Which of the films with (010) faces has the wanted electron affinity

Which of these 14 films with (010) faces has an electron affinity of 5.20 eV, within 0.06 eV? To find out, we calculate the electron affinity candidate by candidate, with LDA in GPAW. Earlier calculations provide the band gap of every candidate, which we collect here.

```
candidate        crystal structure                    film  band gap (eV)
SiO2(010)                       Cc                  12.8 Å            1.8
GaIn2AsP2(010)                Imm2                  12.2 Å            0.9
MgZn2S3(010)                     –  12 Å, S at the surface            2.5
ZnCd2Te2Se(010)               Imm2                   6.5 Å            1.1
ZnCd2SeS2(010)                  Cm                   6.0 Å            1.7
Ga2Te3(010)                     Cc                  14.2 Å            0.4
Mg4CdO5(010)                  Immm                   8.6 Å            2.2
BiSb3Te4S2(010)                 Cm                   4.2 Å            1.0
SiGeSnN4(010)               P2_1/m                   7.8 Å            0.2
GeSnTe2(010)                    Cm                   4.3 Å            0.4
AlIn3As4(010)                   Cm                   4.2 Å            1.5
Al2GaP3(010)                  Imm2                   5.8 Å            0.5
Pt2TeSeS2(010)                  Cm                   3.8 Å            0.4
BiSeI(010)                    Pnma                   6.3 Å            1.1
```

In earlier results for films with (010) faces, crystals whose band gap is larger mostly have an electron affinity that is smaller. This gives us a reasonable order in which to try the candidates.

The calculation for AlIn3As4(010) comes first and gives 3.89 eV.

Since the value is too low, the next candidate should have a smaller band gap. We take SiGeSnN4(010), with 0.2 eV, which gives 5.71 eV.

From a linear estimate based on the last two runs, the target should lie at a band gap near 0.6 eV. The closest candidate left is Al2GaP3(010), with 0.5 eV. Its result is 5.22 eV.

That matches the target of 5.20 eV, so this is the crystal we wanted, and the search is complete after three runs.